### Biaxial strain in the (001) plane needed for a given density in InN (rock salt)

This entry records a search for the biaxial strain in the (001) plane at which InN (rock salt) attains a density of 8.197 g/cm³ to within 0.010 g/cm³, using MACE-MPA-0 in MACE 0.3.16. Calculations for this entry are available only at -0.75, 0, +0.75 and +1.5 %.

The opening run is made at 0 % and comes out at 8.271 g/cm³. So far the result is too high. It is known that stretching a crystal usually lowers its density, so +0.75 % is the natural next step, and it gives 8.200 g/cm³. This result lies within the tolerance, and the search ends.